Target: a lattice parameter a of 5.25 Å, within 0.07 Å, among 8 crystals of space group P6_222 that contain tin. Method: PBE in VASP, one candidate per run. Known values of the mean atomic mass for the candidates are as follows.

```json
[
  {"candidate": "SnS2", "mean atomic mass (u)": 61},
  {"candidate": "MoSn2", "mean atomic mass (u)": 111},
  {"candidate": "SnO2", "mean atomic mass (u)": 50},
  {"candidate": "HfSn2", "mean atomic mass (u)": 139},
  {"candidate": "WSn2", "mean atomic mass (u)": 140},
  {"candidate": "CrMoSn4", "mean atomic mass (u)": 104},
  {"candidate": "TiMnSn4", "mean atomic mass (u)": 96},
  {"candidate": "SnSe2", "mean atomic mass (u)": 92}
]
```

Among crystals of space group P6_222 that contain tin, a higher mean atomic mass has mostly gone together with a smaller lattice parameter a in earlier results. The search uses this as a guide. We start with SnSe2. Its lattice parameter a comes out as 7.48 Å. The value is too high. We move to a higher mean atomic mass and take WSn2 (140 u), which gives 5.25 Å. That is within the tolerance, so this is the crystal the search was meant to find.